This entry tracks the search for the biaxial strain in its plane that brings the minimum direct gap of Hf2Pt2Se3S5 (single layer) to 1.125 eV, within 0.010 eV, using PBE calculations in GPAW. These calculations start from structures that were relaxed with PBEsol beforehand. Runs exist for 0, +0.75, +1.5 and +3 % and for no other settings.

At +1.5 %, the first result is 1.270 eV.

Too high so far. To see which way the value moves, we add a run at +0.75 %, which gives 1.204 eV.

A linear estimate from the last two runs points to about −0.15 %. We use 0 %, the closest setting available, and get 1.120 eV.

That is within the tolerance, so the search stops here.